**Finding a crystal with a wanted minimum direct gap among crystals of space group R3m**

We want to find, among 13 crystals of space group R3m, one with a minimum direct gap of 1.0 eV give or take 0.1 eV. Each candidate is calculated in turn using VASP with PBE. Earlier calculations give the formation energy of all candidates, collected in the following table.

| candidate | formation energy (eV/atom) |
|---|---|
| NaCu3SO | -0.52 |
| ScAl2In2N5 | -0.73 |
| GeSnSe2 | -0.32 |
| LiScS2 | -1.52 |
| Al3GaSb4 | -0.16 |
| Y2Ni2BiSb | -0.80 |
| Cd2TeSe | -0.52 |
| Mg3Zn4Se5S2 | -0.96 |
| Zr4SeS7 | -1.52 |
| AlIn4As2P3 | -0.28 |
| SrCaNCl | -1.49 |
| Mg2Zn5CdS8 | -0.92 |
| Al4Ga3As7 | -0.43 |

Among crystals of space group R3m, a higher formation energy has mostly gone with a smaller minimum direct gap in earlier results, and the search uses this to choose candidates.

We start with AlIn4As2P3, which gives 0.2 eV. We need to go up, so we try ScAl2In2N5, whose formation energy of -0.73 eV/atom is lower. The calculation gives 1.1 eV. This crystal meets the target within the tolerance. The search took two runs in total.